## How biaxial strain in the (010) plane controls the strain normal to the plane of WMo2Si6 (C222)

Calculations in UPET 0.3.1 with PET-OMat-S are used here. They should find the biaxial strain in the (010) plane at which WMo2Si6 (C222) reaches a strain normal to the plane of 0.6 %, within 0.1 %. For this search, the available settings are -1, -0.5, +0.5 and +1 %. Values in between cannot be calculated.

First try: −0.5 %. This gives 0.3 %. Our value is too low. Because a crystal that is stretched in a plane usually gets thinner across it, the search moves toward −1 %. That run gives 0.6 %. The result matches 0.6 % within the tolerance. We stop here.